I search for the share of Tl replaced by K that gives LiTlIBr (R3m) a band gap of 2.54 eV, within 0.09 eV. The runs use rev-vdW-DF2 in CP2K. I relaxed the crystal structures beforehand with PBEsol, a different method from the one behind these values. Keep in mind that the setup allows 0, 33.3, 66.7 and 100 % and nothing else.

Starting at 0 %, I get a value of 1.84 eV.

A value below the target came from the very first run, which used an extreme setting. Only the settings on the opposite side are left, and 33.3 % is tried next, giving 2.54 eV. It falls within the tolerance, which ends the search after two runs.